We have 13 crystals of three elements. We want one with a transverse speed of sound of 4.23 km/s, give or take 0.10 km/s. Each candidate is calculated in turn with PBEsol in the unnamed code.

The mean atomic mass is available for all candidates:

| candidate | mean atomic mass (u) |
|---|---|
| MoSnO4 (I4_1md) | 46.44 |
| TaNb2W5 (I4/mmm) | 160.75 |
| Hf2AlCu (P4/mmm) | 111.88 |
| Sc3InN4 (Pm-3m) | 38.21 |
| Ca3MnO4 (P4/mmm) | 29.90 |
| Zr4C3N (Pm-3m) | 51.87 |
| ScGa5N6 (P3m1) | 39.80 |
| Zr4As3N (Pm-3m) | 75.46 |
| Al3CoAg (P3m1) | 49.55 |
| HfGeO4 (I4_1/amd) | 52.52 |
| Ti3AlRu2 (P4/mmm) | 62.12 |
| Ca3NbO4 (Pm-3m) | 34.64 |
| Nb2Al3Ni (P6_3/mmc) | 54.24 |

Earlier results for crystals of three elements show a trend. Those with a higher mean atomic mass mostly have a lower transverse speed of sound. We use this to guide the choice. The first candidate is Hf2AlCu. Its transverse speed of sound comes out as 2.28 km/s. Below the target, so we move to a lower mean atomic mass. Ca3MnO4 (29.90 u) yields 4.45 km/s. Drawing a straight line through the last two results gives about 38.21 u for the mean atomic mass. Of those left, Sc3InN4 (38.21 u) is nearest: 5.05 km/s. The rule of thumb does not hold for Sc3InN4. Its result moved away from the target. Clearly, the mean atomic mass is not the only factor. We are above the target. We pick a crystal with a higher mean atomic mass. That is Zr4As3N, with 75.46 u, and it gives 3.21 km/s. Linear estimate from the last two results: mean atomic mass about 54.81 u. Closest remaining candidate Nb2Al3Ni (54.24 u) gives 4.28 km/s. This crystal is the one sought. The search took five runs.